At which strain along [100] under uniaxial stress does the mean nearest-neighbour distance of In2TeSe (Cm) come to 2.7156 Å, within 0.0005 Å? We answer this with MACE-MPA-0+D3(BJ) calculations in MACE. Only the following settings can be computed: -2.4, -1.6, -0.8 and 0 %.

A run at −0.8 % comes first. It returns 2.7185 Å.

The value so far is too high. We know that stretching a crystal usually moves its atoms apart. The next setting is therefore −2.4 %. It gives 2.7122 Å.

Draw a straight line through the last two points. It meets the target near −1.54 %. At −1.6 %, the closest setting, we get 2.7153 Å.

The target of 2.7156 Å is met within the tolerance. The search stops here.